**The biaxial strain in the (100) plane at which NiPdSi2 (P2_1) reaches a given mean nearest-neighbour distance**

To find the biaxial strain in the (100) plane at which NiPdSi2 (P2_1) has a mean nearest-neighbour distance of 2.360 Å (within 0.003 Å), calculations were run with PBEsol using SIESTA 5.4.2. Calculations exist at 0, +1.5, +3 and +4.5 %. Settings in between were not run.

Starting at 0 %, the calculation gives 2.412 Å. The search started at one end of the available settings. That first value is too high, so the remaining candidates all lie on one side, and +3 % comes next. Its result is 2.382 Å. A linear estimate from the last two runs gives about +5.2 %. The next run is therefore at +4.5 %, the nearest available setting, and the result is 2.359 Å. Since this falls within the tolerance, the search is complete.

The runs described above are summarised in the table below, in the order in which they were performed.

| strain (%) | mean nearest-neighbour distance (Å) |
|---|---|
| 0 | 2.412 |
| 3 | 2.382 |
| 4.5 | 2.359 |